### A search among crystals of four elements for a crystal with a given effective electron mass

We look for a crystal among 10 crystals of four elements whose effective electron mass is 0.836 mₑ, to within 0.030 mₑ. Each candidate is calculated separately with LDA, using GPAW. The crystal structures had been relaxed with PBE before these calculations.

We begin from values obtained in earlier calculations. The band gap of each candidate is shown below.

```
candidate   structure  band gap (eV)
ScGa3In4N8         Pm           0.48
LaYAl2O6          R32           4.46
Cs2CdClF3        Immm           3.22
LuAl2BiO6          R3           2.88
Li2WGeO6          R-3           2.55
HfZnTl2S4        C2/m           0.88
Zn3CdSe2S2       P3m1           0.46
SiGe2SnO8         P-1           1.17
ScTaPb2S6        Pmma           0.34
Al4Sb2AsP          Cm           0.88
```

Earlier results for crystals of four elements show that those with a larger band gap mostly have a larger effective electron mass. This guides the choice of the next candidate. The first candidate is ScTaPb2S6. Its effective electron mass comes out as 0.375 mₑ. That is too low, so a crystal with a larger band gap is next: Li2WGeO6, with a band gap of 2.55 eV. It gives 0.834 mₑ. The search is complete: this is the crystal we were after, found after two runs.